## Screening of crystals of space group P-3m1 that contain sulfur for minimum direct gap

The task is to identify which of 10 crystals of space group P-3m1 that contain sulfur has a minimum direct gap of 0.6 eV, within 0.1 eV. The minimum direct gap is calculated for one candidate at a time with PBEsol in GPAW.

The table below lists the formation energy of each candidate, as known from earlier calculations.

| candidate | formation energy (eV/atom) |
|---|---|
| Ba2SnS3 | -1.53 |
| Hf2SN2 | -1.82 |
| Y2SO2 | -3.31 |
| LiSbS2 | -0.67 |
| BaLi2S2 | -1.62 |
| CdPb2Te2S | -0.38 |
| BaNa2S2 | -1.50 |
| Mg2SnS3 | -1.10 |
| CaAg2S2 | -0.90 |
| Sr2HfSnS6 | -1.35 |

For crystals of space group P-3m1 that contain sulfur, earlier results indicate that the minimum direct gap is mostly smaller where the formation energy is higher. This trend is used to select the next candidate.

A first calculation, for Ba2SnS3, gives 1.6 eV.

Since the result exceeds the target, the next candidate should have a higher formation energy. This is LiSbS2 (-0.67 eV/atom), which gives 1.1 eV.

With the result too high, a candidate with a higher formation energy is selected, namely CdPb2Te2S at -0.38 eV/atom. It yields 0.6 eV.

The search is therefore complete, with this crystal as the result after three runs.